**Screening of crystals of space group C2/m for a target bulk modulus**

The task was to find which of 9 crystals of space group C2/m has a bulk modulus of 181 GPa, within 6 GPa. The bulk modulus was calculated for one candidate at a time with MACE-MPA-0+D3(BJ) in MACE. Previously calculated volumes per atom of the candidates are listed below.

| candidate | volume per atom (Å³) |
|---|---|
| MgZn4O5 | 9.839 |
| Y2Sc2AlN5 | 11.963 |
| Cs2PbSe3 | 39.955 |
| Y2Sc9GaN12 | 11.648 |
| Y2InN3 | 13.808 |
| Sr4MgZnB4O12 | 11.569 |
| Bi4Se3S3 | 27.009 |
| Ce3TiO8 | 12.343 |
| Sc2InCu3O6 | 13.260 |

The candidates were ordered using a trend found in earlier results for crystals of space group C2/m: those with a larger volume per atom mostly had a lower bulk modulus.

The search started with Sc2InCu3O6, which gave 135 GPa. To bring the value up, a smaller volume per atom was needed. MgZn4O5, at 9.839 Å³, was calculated and returned 185 GPa. This crystal satisfied the criterion, and the search was closed.